The strain along [100] under uniaxial stress is sought at which the volume per atom of Mg2SiO4 (Pnma) comes to 10.32 Å³, to within 0.01 Å³. Runs use r2SCAN with VASP. The entries for this crystal cover -0.75, 0, +0.75 and +1.5 % and no other settings.

Starting at 0 %, the run gives 10.27 Å³. The value so far is too low. Since stretching a crystal usually gives it more volume, the next run uses +0.75 %, which gives 10.32 Å³. With this run the target of 10.32 Å³ is reached within the tolerance, after two runs in all.